### Adjusting strain along [100] under uniaxial stress to reach a specified density in Ga2InP3 (I-4m2)

Which strain along [100] under uniaxial stress gives Ga2InP3 (I-4m2) a density of 4.43 g/cm³, to within 0.01 g/cm³? This is determined by calculations with r2SCAN in the unnamed code. Runs are possible at -3.6, -2.4, -1.2 and 0 % only.

At 0 %, the result is 4.37 g/cm³. The search moves to -1.2 %, because the value is too low and stretching a crystal usually lowers its density. At -1.2 % the result is 4.40 g/cm³. The last two results, joined by a straight line, reach the target at about -2.4 %. At -2.4 %, the nearest available setting, the result is 4.43 g/cm³. This is within the tolerance, and the search ends after three runs.